### Identifying a crystal with a specified minimum direct gap among crystals of space group P2_1

Among 10 crystals of space group P2_1, one with a minimum direct gap of 2.523 eV within 0.100 eV is sought. Each candidate is calculated separately using PBE in VASP. Values of the mean nearest-neighbour distance from earlier calculations are available for the candidates and are summarised below.

```
candidate  mean nearest-neighbour distance (Å)
HfSiO4                                   1.731
TiSiN2O                                  1.722
ZrTiO4                                   1.994
CsBiP2Se6                                2.415
KBiP2Se6                                 2.393
Al2GaPN2                                 2.003
YAlBN3                                   1.751
AlPO4                                    1.568
RbBiP2Se6                                2.404
NaBiP2Se6                                2.360
```

For crystals of space group P2_1, earlier results indicate that the minimum direct gap is mostly smaller when the mean nearest-neighbour distance is larger. This rule guided the next choice.

1. The first candidate is NaBiP2Se6, with a minimum direct gap of 1.834 eV.
2. The result is too low, so a crystal with a smaller mean nearest-neighbour distance is chosen next: Al2GaPN2, with 2.003 Å. It gives 2.581 eV.

The search ends here, as this crystal fits the target. In total, two runs were made.